This study searches for the strain along [110] under uniaxial stress that brings the volume per atom of Pt6PbSb (P4/mmm) to 17.257 Å³, to within 0.004 Å³, using PBE calculations in GPAW 26.7.0. Only the settings -1.5, -0.75, 0, +0.75 and +1.5 % were available for the runs.

We start at 0 %, where the calculation yields 17.308 Å³.

At this point the result is too high. It is known that stretching a crystal usually gives it more volume. This points the search toward −1.5 %, where the value is 17.256 Å³.

At −1.5 %, the calculation gives 17.256 Å³, which meets the target of 17.257 Å³. In total, two runs were needed.

By interpolation between the results, a value of exactly 17.257 Å³ corresponds to about −1.471 %.